Adjusting pressure to set the entropy at 298 K of Mg3Sb2 (P-3m1)

The question was at which pressure the entropy at 298 K of Mg3Sb2 (P-3m1) reached 34.9 J/(K·mol of atoms), within 0.1 J/(K·mol of atoms). It was answered with PET-OMAD-S calculations in UPET. Runs were available for 0, 1, 2 and 3 GPa, and only for these.

The search began at 0 GPa, which gave 37.1 J/(K·mol of atoms). With the first run at the end of the range and its value too high, only one direction was left to search. The run at 1 GPa followed and returned 36.4 J/(K·mol of atoms). From the last two runs, a linear estimate placed the target near 3.1 GPa. Since 3 GPa was the closest available setting, it was used, giving 34.9 J/(K·mol of atoms). With this the target of 34.9 J/(K·mol of atoms) was met within the tolerance, and the search stopped.